Candidates from a set of 9 crystals of two elements are calculated in turn, with PBE in VASP 6.6.1, until one has a volume per atom within 1.00 Å³ of 18.59 Å³.

The mean atomic mass of each candidate is already known and is listed below.

| candidate | mean atomic mass (u) |
|---|---|
| Zn3F (P6_3/mmc) | 53.78 |
| GaOs4 (Cmmm) | 166.13 |
| BeI2 (P4/mmm) | 87.60 |
| AlPd4 (Im-3m) | 90.53 |
| TiTe2 (P4/mmm) | 101.02 |
| C5N (F-43m) | 12.34 |
| NiSe3 (Cu3Au type) | 73.90 |
| PdB6 (Fm-3m) | 24.47 |
| Cs2H (rutile) | 88.94 |

Earlier results for crystals of two elements show that those with a higher mean atomic mass mostly have a larger volume per atom. This guides the choice.

The calculation for TiTe2, the first candidate, yields 31.94 Å³. The result exceeds the target. The next candidate should have a lower mean atomic mass, and Zn3F, at 53.78 u, is chosen. It yields 15.87 Å³. Joining the last two results by a straight line gives a mean atomic mass of about 61.78 u for the target. NiSe3, whose mean atomic mass is 73.90 u, is the nearest remaining choice and gives 18.50 Å³. The search is complete. This crystal is the one that was looked for.